Searching crystals that contain barium for a target Young's modulus

We search among 13 crystals that contain barium for one with a Young's modulus of 233 GPa within 3 GPa, computing one candidate at a time with SevenNet-l3i5 in SevenNet. Earlier calculations give the formation energy for every candidate, as the following table shows.

| candidate | structure | formation energy (eV/atom) |
|---|---|---|
| BaSr2Ru3O9 | Cmmm | -1.722 |
| BaCaZr2O6 | P4/mmm | -3.147 |
| Ba2ZrHfO6 | P4/mmm | -3.306 |
| BaTiSnPbO6 | Aem2 | -2.216 |
| Ba4Zr3HfO12 | Im-3m | -3.269 |
| Ba2HfPbO6 | P4/mmm | -2.532 |
| BaSrScTaO6 | F-43m | -3.184 |
| BaTaNO2 | P4mm | -2.325 |
| Ba3Zr2HfO9 | P4/mmm | -3.281 |
| Ba3ZrNb2O9 | P4/mmm | -2.905 |
| Ba2ZrRuO6 | P4/mmm | -2.461 |
| BaNaZrTaO6 | F-43m | -2.932 |
| Ba2ScZrO6 | Fm-3m | -3.027 |

Among crystals that contain barium, a higher formation energy has mostly gone together with a lower Young's modulus in earlier results, and the search makes use of this. For BaTaNO2, the first candidate, we obtain a Young's modulus of 197 GPa. The result lies below the target. We move to a lower formation energy and choose Ba3ZrNb2O9 (-2.905 eV/atom), which yields 197 GPa. This is too low, so we take a crystal with a lower formation energy next: Ba3Zr2HfO9, whose formation energy is -3.281 eV/atom. It gives 228 GPa. To raise the result, we pick Ba2ZrHfO6, whose formation energy is lower at -3.306 eV/atom. The calculation gives 232 GPa. With its value inside the tolerance around the target of 233 GPa, this crystal completes the search after four runs.